The aim is to identify, among 12 crystals of two elements, one with a volume per atom of 14.3 Å³ within 0.6 Å³, and to this end the candidates are calculated one at a time with PBE+D3(BJ) in VASP 6.6.1. The search can draw on the mean atomic mass, known for every candidate and set out in the table below.

| candidate | mean atomic mass (u) |
|---|---|
| TaN (rock salt) | 97.48 |
| SiO2 (P6_3mc) | 20.03 |
| Si3N4 (P-43m) | 20.04 |
| BaSi2 (CdI2 type) | 64.50 |
| TiC8 (P6/mmm) | 15.99 |
| Au2S3 (P-3m1) | 98.02 |
| MoP (WC type) | 63.46 |
| Bi2Se3 (R-3m) | 130.97 |
| Ni3Si (Cu3Au type) | 51.04 |
| BaO (rock salt) | 76.66 |
| NbH2 (fluorite) | 31.64 |
| LaS (rock salt) | 85.48 |

Earlier results for crystals of two elements show that those with a higher mean atomic mass mostly have a larger volume per atom, and this trend guides the choice of candidates. The first crystal calculated is TiC8, which gives 8.8 Å³. This falls short of the target, and the search therefore turns to a crystal with a higher mean atomic mass, namely Ni3Si (51.04 u). Its result is 10.4 Å³. Since this is too low, a crystal with a higher mean atomic mass is taken next: BaSi2, with a mean atomic mass of 64.50 u, which gives 24.7 Å³. The last two results, joined by a straight line, point to a mean atomic mass of about 54.71 u. The search therefore continues with MoP, whose mean atomic mass of 63.46 u is the closest among those left, and obtains 14.1 Å³. The search therefore ends with this crystal, which matches the target of 14.3 Å³ after four runs.